## Search over biaxial strain in the (010) plane for a wanted density of Si3Ge2SnC2 (Cm)

The question was which biaxial strain in the (010) plane gave Si3Ge2SnC2 (Cm) a density of 4.815 g/cm³, within 0.007 g/cm³. It was answered with calculations using GFN1-xTB in tblite. Runs were possible only at the following settings: -1, -0.5, 0, +0.5 and +1 %.

Starting at -0.5 %, the calculated value was 4.847 g/cm³. The run left the value too high. As stretching a crystal usually lowers its density, the setting was moved to +0.5 %, and the result was 4.776 g/cm³.

From the last two runs, a linear estimate placed the target near -0.05 %. The nearest available setting, 0 %, gave 4.812 g/cm³. This was within the tolerance of the target, and the search ended after three runs.